## Screening of crystals that contain sulfur for a given band gap

The search covers 10 crystals that contain sulfur. Band gap is calculated successively with B3LYP in VASP 6.6.1 until a value within 0.040 eV of 1.168 eV is found. Input structures: relaxed with rev-vdW-DF2. The following table lists the known mean atomic mass of each candidate.

| candidate | mean atomic mass (u) |
|---|---|
| ZnSnS2 (R-3m) | 62.05 |
| Bi4Te4SO (P2/m) | 139.44 |
| Sc4Te3S3 (Cm) | 65.88 |
| As4Te3S3 (Cm) | 77.87 |
| CdS (P3_221) | 72.23 |
| Sb4Te3S3 (Cm) | 96.60 |
| Cu2WSe2S2 (P2) | 76.14 |
| BePb4Se4S (I4mm) | 118.58 |
| CdSnS2 (P-6m2) | 73.81 |
| ZnSnS2 (P-6m2) | 62.05 |

The choice of the next candidate follows a trend seen in earlier results for crystals that contain sulfur: a higher mean atomic mass mostly comes with a smaller band gap.

1. Sc4Te3S3 is calculated first. Result: 1.445 eV.
2. The result exceeds the target. The next choice, As4Te3S3, has a higher mean atomic mass of 77.87 u and gives 1.202 eV.

The result matches 1.168 eV, so this crystal is the one sought. The search ends after two runs.